# Finding a prescribed density within crystals that contain tantalum

Using PBEsol in VASP, we calculate the density of one candidate after another from 9 crystals that contain tantalum until one comes within 0.1 g/cm³ of 7.1 g/cm³. The mean atomic mass of each candidate is known already. The values are these:

```
candidate,structure,mean atomic mass (u)
HfTaNb2N4,R-3m,75
Sr3HfTaNbO9,Amm2,57
TaWMo10,I4/mmm,110
Zr2TaC3,P-3m1,67
TaVCN,P31m,64
LuTaO4,P-42_1m,70
TaV2N3,I4/mmm,54
HfTaSi2Ge2,C2,93
TaRuBi,half-Heusler,164
```

Earlier results for crystals that contain tantalum show that those with a higher mean atomic mass mostly have a higher density. This guides the choice of the next candidate.

First, HfTaSi2Ge2 is calculated, giving 9.9 g/cm³.

The result is above the target. We therefore move to a lower mean atomic mass and take Sr3HfTaNbO9 (57 u), which gives 7.2 g/cm³.

That matches the target, 7.1 g/cm³, and the search ends here.